We look for the thickness of a film with (11-20) faces at which CoAg (WC type) has a surface energy of 1.42 J/m². A deviation of up to 0.01 J/m² is accepted. The calculations use PBEsol in SIESTA. We can run calculations at the following settings only: 5.3, 6.7, 8 and 9.3 Å.

The first setting tried is 6.7 Å. The calculation gives 1.54 J/m².

The first value lies above the target. One run cannot tell which way to move. A second run at 5.3 Å gives 1.62 J/m².

The last step went the wrong way. The next run is at 9.3 Å, on the other side. It gives 1.42 J/m².

The result lies within the tolerance. The search took three runs in total.